# Finding the biaxial strain in the (001) plane that gives SiO2 (C2/c) a chosen volume per atom

What biaxial strain in the (001) plane brings the volume per atom of SiO2 (C2/c) to 11.129 Å³? We accept anything within 0.040 Å³ and find it with PBEsol calculations in VASP 6.6.1. Keep in mind that runs are possible only at -4.5, -3, -1.5 and 0 %, and at no other setting.

We begin at 0 %, which gives 11.612 Å³. The value so far is too high. We know that stretching a crystal usually gives it more volume, so the next setting should be on the side this points to. That is −3 %, and it gives 11.115 Å³. This is close enough to 11.129 Å³, and we can stop after two runs. An interpolation between the runs suggests that exactly 11.129 Å³ is reached at about −2.92 %.